Which of 9 crystals of space group C2/m has a density of states near the Fermi level of 0.271 states/eV per atom, within 0.030 states/eV per atom? I calculated the density of states near the Fermi level with revTPSS in VASP, one candidate at a time. The crystal structures come from an earlier relaxation with PBE.

The mean atomic mass of each candidate is already known and is listed below.

```
candidate,mean atomic mass (u)
BaNi2As2,80.91
CrFeB8,19.43
BaPd2As2,100.00
BaZrFe4P4,57.58
CuRu,82.31
Ba2RuPbO6,67.89
NiCu,61.12
Mg4ZnPd,44.84
Ba2TiRuO6,51.96
```

Among crystals of space group C2/m, earlier results show that those with a higher mean atomic mass mostly have a higher density of states near the Fermi level. I used this to guide the choice.

My first calculation was for CrFeB8. The result is 0.102 states/eV per atom. That is too low, so I turned next to a crystal with a higher mean atomic mass: Mg4ZnPd, whose mean atomic mass is 44.84 u. It gives 0.279 states/eV per atom. This is the crystal sought, with a value that matches 0.271 states/eV per atom within the tolerance.